**Search over biaxial strain in the (10-10) plane for a wanted mean nearest-neighbour distance of Ti4W5 (P-3m1)**

The aim was to find the biaxial strain in the (10-10) plane at which the mean nearest-neighbour distance of Ti4W5 (P-3m1) reached 2.581 Å, within 0.004 Å. Calculations with PBEsol in the unnamed plane-wave code were used to answer this. The workflow allowed runs at -2, -1, 0, +1 and +2 % and at no other settings.

The first run, at +2 %, gave 2.656 Å.

At this point the result was too high. It is known that stretching a crystal usually moves its atoms apart. The search therefore moved to 0 %, which gave 2.626 Å.

The last two runs, joined by a straight line, pointed to about -3.0 %. At -2 %, the closest available setting, the result was 2.580 Å.

The result lay close enough to the target of 2.581 Å, so the search stopped here.